The aim is to identify, among 10 crystals of space group P3m1, a crystal whose effective hole mass is 1.37 mₑ within 0.04 mₑ. Calculations with mBJ in VASP 6.6.1 are performed on one candidate at a time. Structural relaxation preceded these calculations and was performed with PBEsol.

Previous calculations have established the band gap of each candidate, and these values are summarized in the table.

```
candidate  band gap (eV)
AlGaInAs3          1.046
MgZn2Se3           2.974
B3SbAsP            0.909
MgCdSe2            2.651
InBN2              1.527
Cd4TeSeS2          1.176
Ga3InN4            1.800
AlGaBN3            4.185
Cd4SiGeO8          3.361
Zn3CdS4            2.927
```

Among crystals of space group P3m1, previous calculations indicate that a larger band gap generally accompanies a larger effective hole mass. The search is directed accordingly. Starting with Cd4TeSeS2, the calculated effective hole mass amounts to 0.43 mₑ. Since the value falls short of the target, the search turns to a crystal with a larger band gap, namely Cd4SiGeO8 (3.361 eV). The result is 1.77 mₑ. A linear estimate from the last two results puts the target near a band gap of 2.709 eV. Of the candidates still available, MgCdSe2, at 2.651 eV, is closest, and its calculation yields 0.56 mₑ. A linear estimate based on the last two calculations gives a band gap of approximately 3.126 eV. The search continues with MgZn2Se3, whose band gap of 2.974 eV is the nearest available, and obtains 0.59 mₑ. Taken together with the guiding rule, the results place the band gap of the desired crystal between 2.974 eV and 3.361 eV, in keeping with the target of 1.37 mₑ. No candidate yet to be examined has a band gap in this range, and the search therefore concluded without a result. Of the crystals computed, Cd4SiGeO8 came closest, with 1.77 mₑ.